Our question is this: which biaxial strain in the (001) plane brings the volume per atom of La2AlRuO6 (I4/m) to 11.58 Å³, to within 0.01 Å³? To find out, we run calculations with PBEsol in VASP. The available settings are -1, -0.5, 0, +0.5 and +1 %, and runs can only be done at these values.

For a start, we try +0.5 %, which gives 11.51 Å³. So far the value is too low. Here some physics helps: stretching a crystal usually gives it more volume. Following that, we try +1 % and get 11.58 Å³. That is close enough to the target of 11.58 Å³, so the search stops here after two runs.